The aim here is to find the share of As replaced by Sb at which InAs (zinc blende) has a lattice parameter a of 6.3508 Å, give or take 0.0200 Å. Each run uses PBE+D3(BJ) in CP2K. Runs can be done only at 0, 25, 50, 75 and 100 %, and at no other settings.

Run one is at 100 % and comes out at 6.5674 Å. Run one used an extreme setting, and its value was too high. That leaves settings on one side only, and 75 % comes next, giving 6.4607 Å. A linear estimate from the last two runs points to about 49 %. The closest setting we can use is 50 %, and it gives 6.3542 Å. That falls within tolerance, which finishes the search in three runs.